The task is to find, among 12 crystals that contain vanadium, one whose bulk modulus equals 275.9 GPa to within 5.0 GPa. Candidates are calculated one after another with PET-MAD-S 1.6, using UPET 0.3.1.

Each candidate's formation energy is known from earlier work of this kind and is shown in the following table.

```
candidate,structure,formation energy (eV/atom)
HfVN2,P-6m2,-1.52
Ta2VW3,Cmmm,-0.08
Ti2Ta2VC5,R-3m,-0.85
NbVN2,P3m1,-1.00
V2W2Si5Ge3,Pm,-0.19
Ti2VWSi8,C222,-0.44
TaVC2,P-6,-0.15
HfV3N4,R-3m,-1.34
VPd2,Immm,-0.27
TiV,Pmmn,0.14
Ti2VCN2,C2,-1.48
Ta2Nb3VN6,P3m1,-1.35
```

Among crystals that contain vanadium, previous calculations indicate that a higher formation energy usually goes with a lower bulk modulus. This trend informs which candidate to examine next.

1. The search starts with HfV3N4, which gives 256.1 GPa.
2. The result falls short of the target, and the search turns to a lower formation energy. The choice is HfVN2, at −1.52 eV/atom, which yields 276.6 GPa.

That matches the target of 275.9 GPa, so this crystal is the one being looked for.